# Finding a target maximum zone-centre phonon frequency without LO shift among crystals that contain nickel

There are 9 crystals that contain nickel to choose from, and the goal is a maximum zone-centre phonon frequency without LO shift of 265.63 cm⁻¹ within 6.00 cm⁻¹. Candidates are calculated in turn with MACE-MPA-0 in MACE 0.3.16.

Every candidate has a known mean atomic mass, shown in the following table.

```
candidate            mean atomic mass (u)
Co2NiPd (R-3m)                         71
FeNi4Ir2Ge (P4/mmm)                    93
Fe3Ni5Pt3Ir (Pmmm)                    103
GaNi5P (P4/mmm)                        56
AlNiCuRu (F-43m)                       63
Co2NiB (Pnma)                          47
CoNiSi4 (P4/mmm)                       38
MnNiAuGe (F-43m)                       96
Ti5Ni4Pt4Ge3 (Pm)                      92
```

For crystals that contain nickel, earlier results link a higher mean atomic mass to a lower maximum zone-centre phonon frequency without LO shift in most cases. This is used to pick the next candidate.

Starting with AlNiCuRu, the calculated maximum zone-centre phonon frequency without LO shift is 279.00 cm⁻¹.

That is too high, so the next pick has a higher mean atomic mass: Ti5Ni4Pt4Ge3, with 92 u. It gives 267.00 cm⁻¹.

That is within the tolerance, so this crystal is the one being looked for.